Matching a target longitudinal speed of sound within a set of crystals of three elements

The task is to find, among 13 crystals of three elements, a crystal with a longitudinal speed of sound of 5.557 km/s within 0.100 km/s. We calculate one candidate after another with r2SCAN+D3(BJ), using VASP 6.6.1. Each candidate comes with a known mean atomic mass, listed in the table below.

| candidate | structure | mean atomic mass (u) |
|---|---|---|
| Hg2SeS | P-4m2 | 128 |
| BaSnO3 | cubic perovskite | 61 |
| Sr4SeS3 | Pm-3m | 66 |
| CdSnAs2 | P-4m2 | 95 |
| GaInSb2 | P3m1 | 107 |
| PdTeSe | P3m1 | 104 |
| HgCdSe2 | P-4m2 | 118 |
| GaInAs2 | P3m1 | 84 |
| Si2GeC | I-42d | 35 |
| In2AsP | P-4m2 | 84 |
| Ga2AsP | P-4m2 | 61 |
| Ga3As2P | Imm2 | 65 |
| CdSnAs2 | R-3m | 95 |

For crystals of three elements, earlier results link a higher mean atomic mass to a lower longitudinal speed of sound in most cases, and this guides the choice. We start with In2AsP, whose longitudinal speed of sound comes out at 4.563 km/s. This is below the target, so we pick a crystal with a lower mean atomic mass next: Ga3As2P, with a mean atomic mass of 65 u. It gives 5.484 km/s. The result falls within the tolerance, so this is the crystal the search is after.